The task was to identify which of 8 crystals of space group P-62m that contain lead has a density of states near the Fermi level of 0.800 states/eV per atom within 0.020 states/eV per atom. The density of states near the Fermi level was computed successively for individual candidates with PBEsol in VASP. The candidates and their previously known mean atomic mass are as follows.

```
candidate  mean atomic mass (u)
NbMnPb                    118.3
Li6CoPb2                   57.2
Li6FePb2                   56.9
CaCdPb                    119.9
Pt6Si2Pb                  159.3
Zr3Cu4Pb2                 104.7
NbCrPb                    117.4
Li6PtPb2                   72.3
```

Earlier results for crystals of space group P-62m that contain lead show that those with a higher mean atomic mass mostly have a lower density of states near the Fermi level. This trend was used to guide the choice among the candidates.

1. We began with Pt6Si2Pb, for which the density of states near the Fermi level is 0.218 states/eV per atom.
2. To raise the result, we selected a crystal with a lower mean atomic mass: Li6PtPb2, at 72.3 u. Its calculation yields 0.239 states/eV per atom.
3. With the value below the target, the search moved to Li6FePb2, a crystal with a lower mean atomic mass (56.9 u), which gives 0.814 states/eV per atom.

The result lies within the tolerance, and this crystal is therefore the one sought.